Matching a desired volume per atom within a set of crystals of space group Cm

Among 11 crystals of space group Cm, one with a volume per atom of 17.86 Å³ (tolerance 0.40 Å³) is sought. Candidates are calculated one after the other with PET-OMAD-S in UPET.

Known values of the mean atomic mass for the candidates are collected in this table.

| candidate | mean atomic mass (u) |
|---|---|
| HfSi2Ge2C | 65.32 |
| MgSiGeSnN4 | 37.47 |
| Zr2AlWN4 | 56.16 |
| Cu2HgSnSeS3 | 77.69 |
| SiGe7 | 67.06 |
| Zn2Cd2HgS5 | 71.65 |
| Ge2SnSe3 | 83.48 |
| GeSnSb4Te8 | 121.37 |
| Cu2HgSiTeSeS2 | 78.31 |
| Sc2Nb2CuAu | 89.37 |
| Ga2AsN | 57.09 |

Earlier results for crystals of space group Cm show that those with a higher mean atomic mass mostly have a larger volume per atom. This guides the choice of the next candidate.

The search begins with SiGe7. Its calculated volume per atom is 22.35 Å³. To bring the value down, we go to a lower mean atomic mass. The candidate Zr2AlWN4, at 56.16 u, gives 10.92 Å³. Following a straight line through the last two results, the target should lie near a mean atomic mass of 62.78 u. The closest remaining candidate, HfSi2Ge2C at 65.32 u, gives 17.60 Å³. The search is complete after three runs, with this crystal as the result.